### A target surface energy sought within films that contain zinc

Which of 12 films that contain zinc has a surface energy of 0.9 J/m², to within 0.1 J/m²? Candidates are calculated one after another with r2SCAN+rVV10 in the unnamed plane-wave code.

The mean nearest-neighbour distance of each candidate is known from earlier calculations and is listed below.

```
candidate        crystal structure    film  mean nearest-neighbour distance (Å)
ZnInAsTe(11-20)                R3m   6.4 Å                                 2.52
HgZnTe2(110)                 I-42d   8.9 Å                                 2.64
Y2ZnNiO6(11-20)                R-3   5.4 Å                                 1.93
ZnSnAsP(010)                    Cc   8.1 Å                                 2.41
ZnS(11-20)                wurtzite   7.7 Å                                 2.27
MgZnO2(010)                 Pmc2_1  11.2 Å                                 1.92
Mg2ZnO3(010)                  Immm   4.3 Å                                 2.10
ZnTe(11-20)                 P6_422  11.4 Å                                 2.61
MgZn3O4(11-20)                P3m1   4.9 Å                                 1.90
InGaZnO4(11-20)                R3m   8.4 Å                                 1.94
ZrZnN2(11-20)                 P3m1   6.5 Å                                 1.94
Mg2ZnHgO4(010)                Amm2  12.0 Å                                 1.96
```

In earlier results for films that contain zinc, those with a larger mean nearest-neighbour distance have, for the most part, a lower surface energy. The selection of candidates takes this into account.

Calculated first, ZnTe(11-20) gives a surface energy of 0.5 J/m². This lies below the target. With its smaller mean nearest-neighbour distance of 2.41 Å, ZnSnAsP(010) is calculated next and gives 0.9 J/m². The deviation from the target is within the tolerance, which identifies this crystal as the one sought.